### Searching crystals of three elements for a target elastic constant C11

Which of 12 crystals of three elements has an elastic constant C11 of 92.3 GPa, within 10.0 GPa? Elastic constant C11 is calculated one candidate at a time with SevenNet-l3i5 in SevenNet.

From earlier calculations, the candidates have the following volumes per atom.

| candidate | volume per atom (Å³) |
|---|---|
| InCoAu (P6_3/mmc) | 16.55 |
| TaVO4 (I-4m2) | 12.77 |
| Ga7Sb2As5 (R3m) | 25.34 |
| BaMg4Si3 (P4/mmm) | 23.05 |
| Sn2Te3Se (R-3m) | 33.78 |
| Al5NiPt4 (P3m1) | 16.89 |
| MgSnN2 (P3m1) | 14.50 |
| TiMoN2 (P6_3/mmc) | 10.05 |
| Sr2SbCl (P4/mmm) | 34.74 |
| ZrMoN2 (P-6m2) | 11.33 |
| Ir8Si7Ge (R3) | 13.66 |
| HfCoSi (half-Heusler) | 16.20 |

The choice is guided by earlier results for crystals of three elements: where the volume per atom is larger, the elastic constant C11 is mostly lower.

Start with HfCoSi. Its elastic constant C11 is 208.7 GPa. The result is too high, so BaMg4Si3 follows, its volume per atom larger at 23.05 Å³. Result 83.4 GPa. This crystal meets the target of 92.3 GPa within tolerance. Search ends.